## The biaxial strain in the (001) plane at which Pb6Te3Se2S (C2/m) reaches a target density

At which biaxial strain in the (001) plane does the density of Pb6Te3Se2S (C2/m) come to 8.047 g/cm³, within 0.010 g/cm³? I answered this with calculations using PBEsol in VASP. Only 0, +1.2, +2.4 and +3.6 % can be used as settings.

The first run, at 0 %, gives 8.284 g/cm³. The value so far is too high. Since stretching a crystal usually lowers its density, I moved to +1.2 %, which gave 8.196 g/cm³. Drawing a straight line through the two most recent results puts the target at roughly +3.2 %. The nearest setting I can use is +3.6 %. It gives 8.041 g/cm³. The value is within the tolerance, so the search was complete after three runs.